**Finding the biaxial strain in the (0001) plane that gives Al2InN3 (P-3m1) a wanted in-plane stress**

Using PET-OMat-S in UPET, we calculate the in-plane stress of Al2InN3 (P-3m1) at several values of the biaxial strain in the (0001) plane until it reaches −10.4 GPa, within 1.0 GPa. Here the available settings are -2, -1, +1 and +2 %, and results exist for no others.

The search opens with a run at +1 %, which gives 5.4 GPa. We know that more stretching needs more tensile stress. With the value so far too high, this tells us to continue with −2 %, and that run yields −10.9 GPa. That is close enough to the target, and the search is complete after two runs.